This brief looks for the strain along [0001] under uniaxial stress at which AlGaO3 (R3c) has a density of 5.154 g/cm³, to within 0.005 g/cm³. The calculations use PBE and are run with VASP. For reference, the available settings are -3, -2, -1 and 0 %, and no others.

A first run is made at 0 %. The result is 5.120 g/cm³. The value so far is too low. Since stretching a crystal usually lowers its density, the next run moves to −1 %, which gives 5.151 g/cm³. After two runs, the answer is −1 %, where the value is 5.151 g/cm³, in agreement with the target of 5.154 g/cm³.